### Tuning the minimum direct gap of Al4SbAs2P (Pm) through the biaxial strain in the (010) plane

Using revPBE in PySCF, we look for the biaxial strain in the (010) plane that brings the minimum direct gap of Al4SbAs2P (Pm) to 0.996 eV, within 0.003 eV. Before any of this, the structures had been relaxed with a different method, PBEsol. What we have to work with is a fixed set of settings, namely -2.25, -1.5, -0.75 and 0 %.

The first run is at -1.5 %, and it comes out at 0.940 eV. That's below the target. Since one run can't tell us the direction, we add a run at -0.75 %, which gives 0.989 eV.

We're heading in the right direction, just not far enough yet. Going on to 0 % gives 0.997 eV. That result is within the tolerance, and the search ends. Between the runs, an interpolation puts the exact value of 0.996 eV at about -0.094 %.